Dependence of the mean nearest-neighbour distance of Sb (Pm-3m) on pressure

A series of PBE calculations with VASP 6.6.1 was used to identify the pressure at which the mean nearest-neighbour distance of Sb (Pm-3m) comes to 3.098 Å, within 0.001 Å. Calculations are available only at the following settings: 0, 0.5, 1 and 1.5 GPa.

An initial calculation at 1 GPa yields 3.089 Å. Because pressure usually brings the atoms closer together, a value that is too low indicates on which side the target lies. The next run was therefore made at 0.5 GPa and yielded 3.098 Å. With the target of 3.098 Å reproduced within the tolerance, the search is complete.